The question here is at which pressure the Drude plasma energy of Li2AgSn (F-43m) reaches 6.919 eV, within 0.040 eV. It is answered with PBEsol calculations in VASP 6.6.1. For this question the available runs cover 0, 5, 10 and 20 GPa only.

Starting at 20 GPa, the calculation gives 7.412 eV.

Too high at the extreme setting, so the next run moves inward. At 5 GPa the result is 6.900 eV.

The value is close enough to the target of 6.919 eV, which ends the search after two runs.